The question is at which biaxial strain in the (0001) plane the in-plane stress of BN (wurtzite) reaches -11.94 GPa, within 3.00 GPa. I answered it with revPBE+D3 calculations in SIESTA. The available settings for runs are -2.4, -1.2, +1.2 and +2.4 %, and no others.

Run one, at +1.2 %: 12.53 GPa.
The value so far is too high. Since more stretching needs more tensile stress, the next run was -1.2 %, which gave -13.89 GPa.
This lies within the tolerance of the target, which ends the search.
By interpolation, the exact target of -11.94 GPa lies at about -1.02 %.